### Searching crystals that contain indium for a chosen band gap

To find which of 8 crystals that contain indium reaches a band gap of 0.641 eV, to within 0.080 eV, the candidates go through optB88-vdW calculations in VASP 6.6.1 one at a time. These calculations start from structures that had already been relaxed with PBEsol. For each candidate, the table below gives its mean atomic mass, which is known beforehand.

```
candidate,mean atomic mass (u)
In3Ag (I4/mmm),113
In2SiGeO7 (Cm),40
In2Te5 (I4/m),124
InNi2 (P6_3/mmc),77
YSc2In3N6 (P4mm),51
YAl3Ga3InN8 (Pm),38
AlInAsP (Pmn2_1),62
GaInSb2 (R3m),107
```

The search is guided by earlier results for crystals that contain indium, in which a higher mean atomic mass usually came with a smaller band gap.

For In2SiGeO7, the first candidate, the result is 2.576 eV. That is too high, so the next candidate should have a higher mean atomic mass: GaInSb2, at 107 u. It gives 0.000 eV. That is too low, so the next candidate should have a lower mean atomic mass: InNi2, at 77 u. It gives 0.000 eV. The result is too low. Aiming higher, we pick a candidate with a lower mean atomic mass, namely YSc2In3N6 with 51 u, and obtain 0.630 eV. This crystal meets the target, and the search stops here.